Calculations with optB88-vdW in SIESTA were used to determine the biaxial strain in the (001) plane at which SnPbTe2 (Pmma) attains a strain normal to the plane of 1.219 %, within 0.100 %. Within this study, runs can be made at -1, -0.5, +0.5 and +1 % and at no other setting.

A first calculation at +1 % results in −1.147 %. At this stage the result was too low. It is known that a crystal that is stretched in a plane usually gets thinner across it, so −0.5 % was chosen next, giving 0.605 %.

The linear estimate from the last two runs is about −1.03 %. Choosing the nearest setting, −1 %, gives 1.275 %. No further settings were tried, as this value falls within the tolerance. The search thus required three runs.

The runs described above are listed below in the order in which they were performed.

| strain (%) | normal strain (%) |
|---|---|
| 1 | −1.147 |
| −0.5 | 0.605 |
| −1 | 1.275 |